# Picking one of the crystals that contain carbon by its volume per atom

To find which of 11 crystals that contain carbon had a volume per atom of 13.22 Å³ (tolerance 0.30 Å³), I calculated the volume per atom candidate by candidate using VASP 6.6.1 with PBE. For every candidate the mean atomic mass was already available, as listed below.

| candidate | mean atomic mass (u) |
|---|---|
| Al2BC3 (P4/mmm) | 16.8 |
| Nb3C2 (P6mm) | 60.5 |
| Hf5C3 (Im-3m) | 116.1 |
| Si2C (F-43m) | 22.7 |
| YMgC2N2 (C2/m) | 27.5 |
| C3BrN (R-3c) | 26.0 |
| Ge9Sn5C6 (P1) | 66.0 |
| B3C (P1) | 11.1 |
| Mg6CuC (Amm2) | 27.7 |
| HfC (P6_3/mmc) | 95.3 |
| Hf5C3 (P-6m2) | 116.1 |

I relied on a trend seen in earlier results for crystals that contain carbon: a higher mean atomic mass mostly came with a larger volume per atom. I started with B3C, which gave 8.11 Å³. The result fell short, so the next pick was Ge9Sn5C6, which has a higher mean atomic mass (66.0 u). That gave 18.63 Å³. Joining the last two results with a straight line gave about 37.8 u for the mean atomic mass needed. I picked Mg6CuC (27.7 u), the nearest one left, and got 18.06 Å³. Too high, so I moved to a lower mean atomic mass and tried Al2BC3, whose mean atomic mass is 16.8 u. The result was 12.03 Å³. From a linear estimate based on the last two results, the target corresponded to a mean atomic mass of roughly 19.0 u. The closest remaining candidate was Si2C, at 22.7 u, which gave 17.78 Å³. No untried candidate had a mean atomic mass between 16.8 u and 22.7 u, which is where the results and the search rule placed the crystal we were after. I closed the search at that point. The closest value came from Al2BC3, at 12.03 Å³.